Target: band gap of 0.41 eV, tolerance 0.05 eV. Candidates: 10 crystals of space group P3m1. Method: PBE. Program: Elk 10.4.9. Calculations are made one candidate at a time. The crystal structures were relaxed beforehand with LDA.

Candidates and their known mean atomic mass:

```
candidate  mean atomic mass (u)
Al6SbAs5                  54.86
CuBSe2                    58.07
GaInSbAs                  95.31
In3AsP2                   80.22
Al6As5P                   47.29
Zn4SeS3                   54.58
GaBSbAs                   69.30
In2SbP                    95.59
ZnCdSeS                   72.21
AlGaSbAs                  73.35
```

In earlier results for crystals of space group P3m1, crystals with a higher mean atomic mass mostly had a smaller band gap, and this is used to direct the search.

Candidate 1: Al6As5P. Calculated band gap: 1.37 eV. Since the value exceeds the target, the search moves to a higher mean atomic mass. ZnCdSeS, at 72.21 u, gives 0.80 eV. To lower the result, In3AsP2 is chosen, whose mean atomic mass is higher (80.22 u). Its value is 0.38 eV. This crystal is the one sought, and the search ends.